This entry searches 13 crystals of four elements for one with a band gap of 6.2 eV, within 0.2 eV. Each candidate is calculated in turn with rSCAN in GPAW 26.7.0. Each crystal structure had first been relaxed with HSE06, and these calculations build on that.

The mean atomic mass of each candidate is already known and listed below.

```
candidate    structure  mean atomic mass (u)
Sc2CuAgS4          I-4                 48.70
BaNbNO2           P4mm                 55.25
Ba2ZrSnO6       P4/mmm                 58.06
AlGa2Ag3S6        P31c                 56.87
Sc2In2P3F3          C2                 46.95
Li6PBrO5         F-43m                 17.89
AlGaIn2N4         Cmmm                 47.80
Zr4PdPt3Ge4      P-43m                112.26
SrAu2SiS4         I222                 79.74
Ti4PdPt3Ge4      P-43m                 97.80
Li6PIO5          F-43m                 21.50
ScAlIn2N4         Cmmm                 44.70
CaNbNO2           P4mm                 35.80
```

Earlier results for crystals of four elements show that those with a higher mean atomic mass mostly have a smaller band gap, which helps guide the choice.

1. A first calculation for Sc2In2P3F3 yields a band gap of 0.7 eV.
2. To bring the value up, a crystal with a lower mean atomic mass is needed. Li6PBrO5, with a mean atomic mass of 17.89 u, gives 6.1 eV.

That is close enough to 6.2 eV, which makes this the crystal the search was after.